A search of crystals that contain tin for a given band gap

The target is a band gap of 1.856 eV, within 0.080 eV, among 9 crystals that contain tin. Calculations with SCAN in VASP 6.6.1 were done for one candidate at a time. The crystal structures had already been relaxed with PBE before these calculations were done.

For each candidate, the known mean atomic mass is shown in the table below.

| candidate | structure | mean atomic mass (u) |
|---|---|---|
| YMn6Sn6 | P6/mmm | 87 |
| HfSnO4 | I4_1/amd | 60 |
| V2CoNi3Sn2 | Pn-3m | 72 |
| SnSe2 | Fd-3m | 92 |
| ZnCoNiSn | P4mm | 75 |
| TiSnO4 | Cmmm | 38 |
| SrCaSn2O6 | P4/mmm | 46 |
| Li4SnO4 | I4/m | 23 |
| Si2Ge3Sn3 | Cm | 79 |

The choice of candidates was guided by earlier results for crystals that contain tin, in which a higher mean atomic mass is mostly accompanied by a smaller band gap.

The search started with Si2Ge3Sn3, giving a band gap of 0.000 eV.

Since the result is too low, I moved to TiSnO4, whose mean atomic mass is lower at 38 u, and this gives 2.083 eV.

Based on a straight line through the last two results, the mean atomic mass needed is about 42 u. The closest remaining candidate is SrCaSn2O6 (46 u), giving 1.802 eV.

This is close enough to 1.856 eV to meet the tolerance, so this crystal is the one that was wanted.